At which pressure does the lattice parameter a of CoGe (P2_13) come to 4.520 Å, within 0.003 Å? The search answers this with r2SCAN calculations in VASP. Calculations are available only at 0, 2, 4, 6 and 8 GPa.

Run 1 is at 0 GPa and gives 4.579 Å. A result that is too high calls for a change of setting. The change is chosen because pressure usually shortens the lattice parameters. 4 GPa is taken next. It yields 4.546 Å.

By a straight line through the last two results, the target lies at about 7.2 GPa. Of the available settings, 8 GPa is nearest. It yields 4.518 Å. The tolerance is met. The search took three runs in total.

For reference, the following table gives every run in the order in which it was made.

| pressure (GPa) | a (Å) |
|---|---|
| 0 | 4.579 |
| 4 | 4.546 |
| 8 | 4.518 |